### Searching crystals of space group P2_1/m for a target band gap

We search 11 crystals of space group P2_1/m for one with a band gap of 1.214 eV, within 0.200 eV. Each candidate is calculated in turn with LDA in VASP 6.6.1. Before these calculations, all structures had been relaxed with PBEsol. Each candidate's mean atomic mass is available in advance, as listed below.

```
candidate,mean atomic mass (u)
CdSO3,38.5
BaSO3,43.5
FeCo,57.4
NiPdSi2,55.3
Li2Mg2BiAs,57.7
ZrInAgTe3,116.1
Ge2SnN4,45.7
ZrHfO4,55.6
Si2GeN4,26.4
TaVO5,44.6
GeSO3,30.5
```

The choice is guided by a trend seen in earlier results for crystals of space group P2_1/m: a higher mean atomic mass mostly means a smaller band gap.

We start with FeCo, which gives 0.000 eV. The result is below the target. Next is BaSO3, with a lower mean atomic mass of 43.5 u, which gives 4.213 eV. A straight line through the last two points reaches the target at a mean atomic mass near 53.4 u. The best match left is NiPdSi2, with a mean atomic mass of 55.3 u, which gives 0.000 eV. Too low, so we pick a lower mean atomic mass. For TaVO5, with 44.6 u, we get 1.502 eV. A straight line through the last two results puts the target at a mean atomic mass of about 46.7 u. Of the crystals left, Ge2SnN4 comes nearest, at 45.7 u, and gives 1.156 eV. This crystal meets the target of 1.214 eV, so the search stops after five runs.